The runs below search for the pressure that gives Li4HgGeO4 (C2/m) a lattice parameter b of 2.876 Å, allowing 0.007 Å either way. They were done with SevenNet-0 in SevenNet 0.13.0. The settings covered by the runs are 0, 3, 6 and 12 GPa. No other settings can be checked with this data.

A first run is made at 0 GPa. It gives 2.960 Å. At this point the value is too high. The search continues on the side given by the fact that pressure usually shortens the lattice parameters, which leads to 3 GPa and a result of 2.913 Å. The last two runs define a straight line that meets the target at about 5.4 GPa. The nearest setting available is 6 GPa, where the calculation gives 2.877 Å. At 6 GPa, the value of 2.877 Å is close enough to 2.876 Å, and the search stops there after three runs.